Our goal is a mean nearest-neighbour distance of 2.4576 Å for MoSeS (single layer), within 0.0006 Å, and the setting we can change is the strain along the line at right angles to a shortest lattice vector under uniaxial stress. We find it by running MACE-MPA-0 calculations in MACE. It helps to know from the start that runs are possible only at -1.5, -0.75, 0, +0.75 and +1.5 % and at no setting in between.

Our first calculation is at 0 %, and the result is 2.4631 Å. Let us use what we know from physics. The current value is too high, and stretching a crystal usually moves its atoms apart. That points us toward -1.5 %, and the calculation gives 2.4515 Å. The last two runs define a straight line, and that line reaches the target near -0.71 %. The closest setting on offer is -0.75 %. It gives 2.4573 Å. Because this is within the tolerance, the search is finished after three runs.